### Determination of the pressure at which MgB2 (P6/mmm) attains a specified basal-plane Drude plasma energy

At what pressure does the basal-plane Drude plasma energy of MgB2 (P6/mmm) reach 7.460 eV, within 0.020 eV? Calculations with PBEsol in the unnamed plane-wave code are used to answer this. Calculations are available at the following settings only: 0, 5, 10 and 20 GPa.

At 0 GPa, the starting point, the result is 7.266 eV. The search began at the end of the range. That first value was too low. So the remaining settings all lie on one side. Next comes 5 GPa, which gives 7.373 eV. The straight line through the two most recent results meets the target at about 9.1 GPa. The nearest possible setting is 10 GPa, and it gives 7.463 eV. The result meets the target within the tolerance, and the search stops here, after three runs.